For 11 crystals that contain zirconium, the question is which one has a formation energy of -2.8502 eV/atom, give or take 0.0900 eV/atom. The formation energy of each candidate is calculated in turn with SevenNet-l3i5 in SevenNet.

Earlier calculations give the mean nearest-neighbour distance for every candidate, as listed here.

```
candidate      structure  mean nearest-neighbour distance (Å)
Zr3HfS8            P-43m                               2.5796
ZrHfSiGeO8         I-4m2                               1.7763
ZrHf2Si4SnO16       Immm                               1.8596
ZrTiPb2O6             Cm                               2.0280
Zr4S5O3               Pm                               2.2872
ZrTiS4          P2_12_12                               2.4254
ZrRu3B2           P6/mmm                               2.3096
ZrTiW2Si4             Pm                               2.4945
Zr2CN               Fmmm                               2.3235
BaSc2ZrO6          I-42m                               2.1580
Zr2HfGeO8           Pmm2                               2.0241
```

Within crystals that contain zirconium, earlier results point to a higher formation energy for those with a larger mean nearest-neighbour distance, in most cases. This serves as a guide in the search.

A first calculation for ZrTiPb2O6 yields a formation energy of -2.3679 eV/atom.

Too high. The search turns to ZrHfSiGeO8, whose mean nearest-neighbour distance of 1.7763 Å is smaller, and finds -2.8369 eV/atom.

This crystal is the one that was looked for, found after two runs.